Locating the biaxial strain in the (110) plane at which ZnS (zinc blende) reaches the wanted density

This search fixes the biaxial strain in the (110) plane for which ZnS (zinc blende) reaches a density of 4.227 g/cm³, give or take 0.007 g/cm³. Calculations: PBEsol+D3(BJ), SIESTA. The setup allows runs at -1.5, -0.75, 0, +0.75 and +1.5 % and at no other settings.

At 0 % the calculation returns 4.245 g/cm³. The value so far is too high. Since stretching a crystal usually lowers its density, the next run moves to +0.75 %, which gives 4.208 g/cm³. No setting meets the target. The neighbouring settings 0 % and +0.75 % bracket 4.227 g/cm³, yet both miss the tolerance. 0 % comes closest at 4.245 g/cm³, and linear interpolation puts the target near +0.36 %.